It is to be determined at which biaxial strain in the (0001) plane a mean nearest-neighbour distance of 2.920 Å ± 0.001 Å is obtained for Te (P3_121). LDA calculations are run in VASP for this. The runs are restricted to -3, -1.5, 0, +1.5 and +3 %.

A starting run at 0 % yields 2.913 Å. The value is too low. Since the direction is not yet known, -1.5 % is tried next, and 2.920 Å is obtained. The result lies close enough to the target, and no further runs are needed. In total, two runs were made.